You want to know what biaxial strain in its plane brings the mean nearest-neighbour distance of LaBiS2O (single layer) to 2.534 Å, give or take 0.001 Å. I find out with PBE in VASP. I can run the calculations at 0, +1, +2 and +3 % and at no other settings.

The first run, at 0 %, gives 2.528 Å. The value so far is too low. Since stretching a crystal usually moves its atoms apart, I move to +1 %, which gives 2.534 Å. That settles it: +1 % gives 2.534 Å, within range of 2.534 Å.